Sought: the pressure at which TlS (I4/mcm) has a volume per atom of 25.189 Å³, within 0.200 Å³. Calculations with r2SCAN in VASP. Only the settings 0, 2, 4 and 8 GPa are available for runs.

At 0 GPa: 26.732 Å³.

2 GPa comes next, because the value is too high and pressure lowers the volume per atom. It yields 25.186 Å³.

That matches 25.189 Å³ within tolerance, and the search stops here, after two runs.